The question here is at which biaxial strain in the (100) plane the mean nearest-neighbour distance of BaCaTi2O6 (Pmm2) reaches 2.036 Å, within 0.002 Å. Calculations with r2SCAN in the unnamed plane-wave code are used to answer it. Within this work, runs are possible at -2.4, -1.2, 0, +1.2 and +2.4 % and at no other settings.

Starting at +2.4 %, the calculation gives 2.007 Å.
Because the opening run already used the outermost setting and came out too low, the search could move in one direction only. The next run used 0 %, with the result 2.022 Å.
Drawing a straight line through the last two results puts the target at about -2.2 %, so the next run is at -2.4 %, the nearest setting available. It gives 2.042 Å.
The last two runs, joined by a straight line, place the target at about -1.7 %. At -1.2 %, the nearest setting to that, the result is 2.032 Å.
No setting reaches the target. The neighbouring settings -2.4 % and -1.2 % give results on either side of 2.036 Å, but neither lies within the tolerance. The closer of the two is -1.2 %, with 2.032 Å. A straight line between the two results reaches the target at about -1.7 %.